# Step by step: matching a target band gap among crystals that contain indium

Our goal is a crystal with a band gap of 1.2 eV, within 0.1 eV, chosen from 10 crystals that contain indium. The calculations use optB86b-vdW in VASP, and we run them for one candidate at a time. The crystal structures used here were relaxed beforehand with a different method, PBEsol.

The table below lists the mean atomic mass of each candidate, which is already known:

```
candidate     structure  mean atomic mass (u)
In4Sb3I3           P2/m                 120.5
ScInN2         I4_1/amd                  46.9
GaIn3As2P2        P-4m2                  78.2
Al2GaInP4           R3m                  45.3
Y2GaInSe6         P-6m2                  83.6
GaInTeSe           P4mm                  97.8
InP         zinc blende                  72.9
ScInO3             C2/m                  41.6
LuIn3C3        P6_3/mmc                  79.4
In4Te3S3             P1                  93.8
```

When we choose among the candidates, a pattern from earlier results helps. In crystals that contain indium, those with a higher mean atomic mass mostly have a smaller band gap.

1. We start with Y2GaInSe6, whose band gap comes out as 0.0 eV.
2. Too low. So the next pick has a lower mean atomic mass. Al2GaInP4, with 45.3 u, gives 1.2 eV.

The result for Al2GaInP4, 1.2 eV, meets the target of 1.2 eV. The search is finished after two runs.